Target: an ionisation energy of 3.94 eV, within 0.10 eV. Candidates: 9 films that contain scandium. Method: PBEsol in Quantum ESPRESSO 7.5, one calculation per candidate.

Here is the mean nearest-neighbour distance for each candidate, taken from earlier calculations.

```
candidate       crystal structure    film  mean nearest-neighbour distance (Å)
Sc2InN3(10-10)              P-3m1   5.6 Å                                2.025
ScInO3(11-20)                P3m1  11.8 Å                                2.070
YScInN3(110)                 I4mm   7.0 Å                                2.234
ScAsO4(110)              I4_1/amd   4.8 Å                                1.785
ScAlO3(100)                  C2/m   6.2 Å                                1.829
Sc3Ga2N5(110)              I4/mmm   6.6 Å                                2.119
LaScO3(10-10)            P6_3/mmc   6.5 Å                                2.087
Sc2AlGaN4(110)             P4/mmm   8.7 Å                                2.069
ScGaN2(100)                Pmn2_1   6.7 Å                                1.922
```

Earlier results for films that contain scandium show that those with a larger mean nearest-neighbour distance mostly have a lower ionisation energy, which helps guide the choice. Candidate one is YScInN3(110), and it gives 3.75 eV. Below target. Next is Sc3Ga2N5(110), chosen for its smaller mean nearest-neighbour distance (2.119 Å), and it gives 3.98 eV. This crystal meets the target, so the search is done.